This search runs through 10 crystals that contain oxygen, one calculation at a time, until one has a band gap of 4.333 eV, within 0.300 eV. All calculations use HSE06+D3 in VASP. The starting point is the mean nearest-neighbour distance of each candidate, which earlier calculations have already supplied:

```
candidate             mean nearest-neighbour distance (Å)
TeH2C10O2F4 (P-1)                                    1.32
TiP2O6F2 (P-3m1)                                     1.55
CSO (R3m)                                            1.29
HC5SIO (P2_1/c)                                      1.39
NbBr2O (C2)                                          2.21
CO2 (Cmce)                                           1.16
ZnH14C14N2Cl2O (P-1)                                 1.23
H4C9N2O (C2/m)                                       1.20
H5C9SClO (P-1)                                       1.26
CO2 (R-3c)                                           1.16
```

Earlier results for crystals that contain oxygen show that those with a larger mean nearest-neighbour distance mostly have a smaller band gap. This trend guides the choice among the candidates.

For CO2 (Cmce), tried first, the band gap is 8.332 eV.

Too high, so we move to a larger mean nearest-neighbour distance. The choice is TiP2O6F2, whose mean nearest-neighbour distance is 1.55 Å, and its result is 4.128 eV.

The target of 4.333 eV has now been reached closely enough, and this crystal ends the search after two runs.